### Search among point defects in crystals that contain tantalum for a target defect formation energy

Which of 9 point defects in crystals that contain tantalum has a defect formation energy of 1.77 eV, within 0.20 eV? To answer this, we calculated the defect formation energy of the candidates one at a time, with LDA in GPAW. The maximum shift of a host atom of each candidate is known from earlier calculations and is listed in the table below.

```
candidate    crystal structure                                                     defect  max. shift of a host atom (Å)
Ta2Si                   I4/mcm                               Si vacancy, cell of 23 atoms                          0.075
TaWMo3P5                  P3m1           Mo-on-P antisite (site 4 of 5), cell of 30 atoms                          0.353
Ta2NbC3                  P-3m1                        Ta-on-Nb antisite, cell of 24 atoms                          0.010
Ti2TaRu3                P4/mmm                        Ru-on-Ti antisite, cell of 24 atoms                          0.204
Ti4TaNb2Al9               Pmmm          Al-on-Ti antisite (site 2 of 4), cell of 32 atoms                          0.092
Ba3SrTa2O9               P-3m1                  O vacancy (6-fold site), cell of 29 atoms                          0.179
TaB2                    P6/mmm                           H interstitial, cell of 25 atoms                          0.061
TiTaNbC3                  I4mm  C vacancy (next to 1 Nb, 1 Ta and 4 Ti), cell of 29 atoms                          0.139
TaNbWC3                   I4mm                         W-on-Ta antisite, cell of 30 atoms                          0.048
```

The selection was guided by the trend seen earlier for point defects in crystals that contain tantalum, in which a larger maximum shift of a host atom mostly comes with a higher defect formation energy.

The first candidate was the Si vacancy in Ta2Si, whose defect formation energy came out as 3.57 eV.

This is too high, so we turned next to a crystal with a smaller maximum shift of a host atom, namely the Ta-on-Nb antisite in Ta2NbC3, whose maximum shift of a host atom is 0.010 Å. It gave -0.07 eV.

Following a straight line through the previous two results, we looked for a maximum shift of a host atom near 0.043 Å. The best match left was the W-on-Ta antisite in TaNbWC3, with 0.048 Å, and it gave 1.65 eV.

With this result the sought crystal had been found, and no further candidates were examined.